# The band gap of crystals that contain antimony: a search for a given value

To identify which of 9 crystals that contain antimony reaches a band gap of 0.58 eV within 0.03 eV, the band gap is calculated candidate by candidate with PBE+D3 as implemented in GPAW 26.7.0. Prior to these calculations, the structures were relaxed with PBEsol.

For all candidates the mean atomic mass is available beforehand, as given below.

```
candidate          mean atomic mass (u)
Al2Ga3Sb5 (Imm2)                     87
Bi3Sb (Fm-3m)                       187
Ga4SbAsP2 (I-4)                      67
LiZnSb (P6_3mc)                      65
Ga3InSbAs3 (Cm)                      84
Al2Ga2SbAsP2 (Cm)                    57
Al5Sb2As2P (Cm)                      56
BiSbTe2Se (Cm)                      133
Al2SbP (R3m)                         52
```

Earlier results indicate that, within crystals that contain antimony, the band gap mostly falls as the mean atomic mass rises: those with a higher mean atomic mass have a smaller band gap. The search was directed on this basis.

For Al5Sb2As2P, the first crystal calculated, the band gap comes out as 0.86 eV.

The result lies above the target. Accordingly, Al2Ga3Sb5, whose mean atomic mass of 87 u is higher, is calculated next and gives 0.57 eV.

This crystal is therefore the one that was sought, and the search was concluded after two runs.